# Among crystals that contain aluminium, a crystal with the wanted band gap

The question for this entry: which of 13 crystals that contain aluminium has a band gap of 0.630 eV, within 0.070 eV? We calculate the band gap with r2SCAN+D3(BJ) in VASP, one candidate at a time. The atomic positions and cell shapes used here were obtained earlier with PBEsol.

Each candidate's mean atomic mass is known in advance and given below.

| candidate | mean atomic mass (u) |
|---|---|
| Al3GaSb4 (R3m) | 79.71 |
| AlGaInAs3 (Imm2) | 72.72 |
| Al3SbAs2 (P3m1) | 58.76 |
| AlInCu2O4 (C2/m) | 41.61 |
| AlHgO2 (R-3m) | 64.89 |
| AlIn (R-3m) | 70.90 |
| Al2Ga2InAs5 (I-4m2) | 68.28 |
| GaAlP2 (Pmc2_1) | 39.66 |
| AlIn4P5 (R3m) | 64.11 |
| AlInSbAs (Pmm2) | 84.62 |
| Al2O3 (C2/c) | 20.39 |
| GaAlSb2 (Pmc2_1) | 85.06 |
| InAlSb2 (Cm) | 96.33 |

Earlier results tell us that for crystals that contain aluminium, the band gap is mostly smaller when the mean atomic mass is higher. That guides the choice here.

For Al3GaSb4, the first candidate, the band gap is 0.949 eV.

That is too high, so next we take a crystal with a higher mean atomic mass: AlInSbAs, whose mean atomic mass is 84.62 u. It gives 0.622 eV.

AlInSbAs meets the target with 0.622 eV, after two runs.